The question here is which of 12 films with (100) faces has a minimum direct gap of 3.5 eV, within 0.1 eV. The minimum direct gap is calculated one candidate at a time with HSE06 in the unnamed code.

The table below lists the mean nearest-neighbour distance of each candidate, taken from earlier calculations.

| candidate | crystal structure | film | mean nearest-neighbour distance (Å) |
|---|---|---|---|
| AgSbS(100) | Pnma | 18.5 Å | 2.4555 |
| Mg2CdSeS2(100) | Cmc2_1 | 12.3 Å | 2.4410 |
| Ba2MgAs2(100) | Cmc2_1 | 9.1 Å | 2.8497 |
| Mg2ZnCdSe4(100) | I-42m | 8.9 Å | 2.4426 |
| ZnGeO3(100) | Pnma | 10.1 Å | 1.8696 |
| GeSn4Te5(100) | I4 | 4.9 Å | 2.8192 |
| Sr3SiO(100) | Pnma | 3.5 Å | 2.5685 |
| SrS3(100) | Aea2 | 13.5 Å | 2.2968 |
| CdHgS2(100) | Pna2_1 | 14.3 Å | 2.4994 |
| Zn2GaNO2(100) | Cmc2_1 | 4.8 Å | 1.9003 |
| Cd2SiSnP4(100) | I-4 | 11.5 Å | 2.3597 |
| Cu2SiS3(100) | Cmc2_1 | 10.8 Å | 2.1625 |

Among films with (100) faces, the minimum direct gap has mostly been found to decrease as the mean nearest-neighbour distance becomes larger in earlier results, so this helped decide which candidate to try next.

The first calculation is for Zn2GaNO2(100) and gives 3.0 eV.

The result lies below the target, so ZnGeO3(100) is tried next, as its mean nearest-neighbour distance is smaller (1.8696 Å). It gives 3.4 eV.

ZnGeO3(100) meets the target with 3.4 eV, after two runs.